Among 11 crystals that contain gallium, we are looking for one with a Debye temperature of 204 K, within 10 K. We compute the Debye temperature for one crystal after another, using PBEsol in the unnamed plane-wave code. We start from what earlier calculations tell us about the volume per atom of each candidate:

| candidate | volume per atom (Å³) |
|---|---|
| LuGaO3 (R-3) | 11.48 |
| KMg2GaS4 (I-42m) | 22.74 |
| AlGa3In2As6 (C222) | 24.42 |
| Ga6AsN5 (P31m) | 12.84 |
| AlGaInN3 (Cc) | 12.23 |
| GaIn2Sb3 (I-4m2) | 32.54 |
| V2GaC (R-3m) | 11.70 |
| CaGaInTe4 (I-4) | 32.03 |
| GaIn3BiAs3 (Amm2) | 29.07 |
| AlGa3Sb2As2 (Cm) | 25.61 |
| Al2Ga4AsP5 (Pmm2) | 20.62 |

Earlier results for crystals that contain gallium show that those with a larger volume per atom mostly have a lower Debye temperature, and we use this to guide the choice. First up is LuGaO3, with a Debye temperature of 416 K. The result exceeds the target, so a larger volume per atom is needed. KMg2GaS4 has 22.74 Å³ and gives 297 K. The linear estimate from the last two results is a volume per atom of about 31.54 Å³. We take CaGaInTe4 (32.03 Å³), the closest one left, and get 146 K. If we draw a straight line through the last two points, the target sits near a volume per atom of 28.46 Å³. The nearest remaining candidate is GaIn3BiAs3, at 29.07 Å³, which gives 201 K. That matches the target of 204 K, and we can stop after four runs.